Calculations with PBEsol in VASP are used to find the biaxial strain in the (0001) plane at which MoN (NiAs type) has a strain normal to the plane of 1.101 %, to within 0.100 %. No settings other than -2, -1, +1 and +2 % were considered in the runs.

Starting at +1 %, a value of −0.578 % is obtained. So far the value is too low. −1 % is tried next, since a crystal that is stretched in a plane usually gets thinner across it. It gives 0.568 %. The target is estimated at about −1.9 % by a straight line through the last two points. A run at −2 %, the nearest available setting, gives 1.095 %. This is within the tolerance, and the search is ended.

All runs described above are listed below in the order in which they were made.

```
strain (%),normal strain (%)
1,-0.578
-1,0.568
-2,1.095
```